Find the pressure for which the lattice parameter c of AuSbPBr (P3m1) equals 17.6462 Å, within 0.0060 Å. The calculations use PBE+D3(BJ) and run in GPAW. The allowed settings are 0, 0.5, 1 and 2 GPa. We cannot run a calculation at any other setting.

We start at 0.5 GPa. The result is 17.6812 Å. We have a value that is too high. It is known that pressure usually shortens the lattice parameters. This points to 2 GPa as the next setting. That run gives 17.5935 Å. Draw a straight line through the last two results. It meets the target near 1.10 GPa. We run at 1 GPa, the closest setting. The result is 17.6486 Å. That is within the tolerance, and no further run is needed.

Here are the runs from this exercise, listed in the order they were made.

```
pressure (GPa)    c (Å)
0.5             17.6812
2               17.5935
1               17.6486
```